The task is to find the biaxial strain in the (001) plane that gives Sr2TiNbO6 (P4/mmm) a mean nearest-neighbour distance of 2.1150 Å, to within 0.0020 Å. The runs use PBE in Quantum ESPRESSO 7.5. Calculations are available only at the following settings: -3, -2, -1 and 0 %.

Starting at 0 %, the run gives 2.1473 Å. So far the result is too high. It is known that stretching a crystal usually moves its atoms apart. The search therefore continues with -1 % and obtains 2.1374 Å. The last two runs, joined by a straight line, point to about -3.3 %. The run at -3 %, the nearest setting, gives 2.1159 Å. That falls within the tolerance, which ends the search. It took three runs in total.